The task is to determine the biaxial strain in the (11-20) plane at which the volume per atom of Al3GaO6 (R3) reaches 8.898 Å³, within 0.020 Å³. This is addressed by calculations with PET-MAD-S 1.6 in UPET. Only the following settings can be evaluated: -1.5, -0.75, 0, +0.75 and +1.5 %.

The starting point is 0 %. The result there is 8.797 Å³. At this stage the result is too low. It is known that stretching a crystal usually gives it more volume. The search therefore moves to +0.75 %, where the value is 8.888 Å³. This meets the tolerance, and the search is complete after two runs.